Goal: find the biaxial strain in the (010) plane at which In4AsN3 (Amm2) has a mean nearest-neighbour distance of 2.2655 Å within 0.0020 Å, using PBE calculations in Quantum ESPRESSO 7.5. Sampling is restricted to -2, -1, 0, +1 and +2 %, with nothing in between.

First run: +1 %, giving 2.2628 Å.

So far the result is too low. Because stretching a crystal usually moves its atoms apart, the search turns to +2 %. The run there gives 2.2704 Å.

The search ends without a match. Results for +1 % and +2 %, which are neighbours among the available settings, lie on either side of 2.2655 Å, yet both fall outside the tolerance. The nearer one is +1 %, with 2.2628 Å. Linear interpolation puts the target at roughly +1.4 %.